Our target is a strain normal to the plane of -0.221 % for TaSe5 (Cmcm), within 0.040 %. We vary the biaxial strain in the (100) plane and calculate each setting with r2SCAN+D3(BJ) in the unnamed plane-wave code. We restrict the search to -1, -0.5, +0.5 and +1 %, since these are the only settings at which a run is possible.

We begin at -0.5 %, which gives 0.196 %.

The value so far is too high. Since a crystal that is stretched in a plane usually gets thinner across it, we move to +1 %, which gives -0.386 %.

A linear estimate from the last two runs points to about +0.57 %. We run at +0.5 %, the closest setting we have, and get -0.197 %.

This result meets the target within the tolerance, and the search ends.